Among 13 crystals of space group C2/m, which reaches a maximum zone-centre phonon frequency without LO shift of 237.1 cm⁻¹ to within 20.0 cm⁻¹? SevenNet calculations with SevenNet-0, one candidate at a time, will tell.

Table: volume per atom of each candidate, from earlier calculations.

\begin{tabular}{lr}
\hline
candidate & volume per atom (Å³) \\
\hline
TiTa4WC6 & 11.0 \\
Pb2OF5 & 17.0 \\
Ti2V2WMo & 16.1 \\
Zr2V2WMo & 17.7 \\
Ti5SnP6 & 16.4 \\
Hf2V2WMo & 17.4 \\
La4GaCuO8 & 14.3 \\
W3Mo2Si10 & 13.7 \\
AlGaTe3 & 30.0 \\
ZrSi2GeO8 & 9.6 \\
FeNi5O6 & 9.6 \\
MnBiS2Cl & 22.9 \\
ZrHfO4 & 14.6 \\
\hline
\end{tabular}

Earlier results for crystals of space group C2/m show that those with a larger volume per atom mostly have a lower maximum zone-centre phonon frequency without LO shift. This guides the choice of candidates. The calculation for La4GaCuO8, the first candidate, yields 605.0 cm⁻¹. Too high, so next comes a crystal with a larger volume per atom: MnBiS2Cl, at 22.9 Å³. It gives 274.1 cm⁻¹. The result is above the target. We move to a larger volume per atom and take AlGaTe3 (30.0 Å³), which gives 240.2 cm⁻¹. It meets the target 237.1 cm⁻¹, and the search ends with this crystal.